Among 10 crystals of three elements, a crystal with an estimated Vickers hardness of 5.2 GPa, within 0.2 GPa, was sought. Candidates were calculated one after another with PET-OMat-S in UPET 0.3.1. Before the search, the mean nearest-neighbour distance of each candidate was known from earlier calculations. The values were these.

```
candidate,structure,mean nearest-neighbour distance (Å)
In2SbP,R3m,2.66
Al3AsP2,P-4m2,2.41
In7As3P4,R3m,2.60
Ga2InSb3,P6_3mc,2.73
SiGe5C2,P-42m,2.17
InAlN2,P-4m2,1.99
Al3P2N,Cmc2_1,2.08
Al2SbAs,P3m1,2.55
In3As2P,P3m1,2.63
Ga2InAs3,P6_3mc,2.52
```

In earlier results for crystals of three elements, those with a larger mean nearest-neighbour distance had mostly shown a lower estimated Vickers hardness. The candidates were selected on this basis.

First, In7As3P4 was calculated, giving 4.4 GPa.

The value lay below the target. Ga2InAs3, with a smaller mean nearest-neighbour distance of 2.52 Å, was calculated next and gave 4.8 GPa.

From the last two results, a straight line gave a mean nearest-neighbour distance of roughly 2.44 Å for the target. Al3AsP2, with 2.41 Å, was nearest among those left and gave 6.6 GPa.

The search was stopped at this point. Judged by the results and by the rule behind the search, the crystal sought should have had a mean nearest-neighbour distance from 2.41 Å to 2.52 Å. None of the untried candidates lay within these bounds. The closest value recorded, 4.8 GPa, belonged to Ga2InAs3.